Runs with PET-OMat-S in UPET determine the strain along [111] under uniaxial stress at which Al2CoRu (Heusler) has a maximum zone-centre phonon frequency without LO shift of 347.7 cm⁻¹, within 1.0 cm⁻¹. Only the settings -2.4, -1.6, -0.8 and 0 % are available for this search.

The search begins at 0 %, which yields 339.6 cm⁻¹. The opening run takes the outermost setting and falls short of the target. No setting lies further out, so the next candidate is -1.6 %. It gives 357.1 cm⁻¹. By a linear estimate from the last two runs, the target lies at about -0.74 %. At the nearest setting, -0.8 %, the result is 348.1 cm⁻¹. This result is close enough to 347.7 cm⁻¹, and the search ends after three runs.